Which strain along [0001] under uniaxial stress brings the transverse strain of Ni6Si2B (P-62m) to -0.6 %, within 0.1 %, was established by successive PET-MAD-S 1.6 calculations with UPET. Calculations are available only at -1.6, -0.8, +0.8 and +1.6 %, so the search is confined to these settings.

The search begins at -1.6 %, where the value is 0.6 %. Because a crystal that is stretched in one direction usually shrinks across it, a result that is too high points to the side of the range where -0.8 % lies, and the run at that setting gave 0.3 %. The straight line connecting the two latest results crosses the target at about +1.60 %, and the nearest available choice, +1.6 %, gives -0.6 %. This meets the target: at +1.6 % the value is -0.6 %, reached after three runs.

A summary of every run described above, listed in chronological order, is provided in the table below.

```
strain (%)  transverse strain (%)
-1.6                          0.6
-0.8                          0.3
1.6                          -0.6
```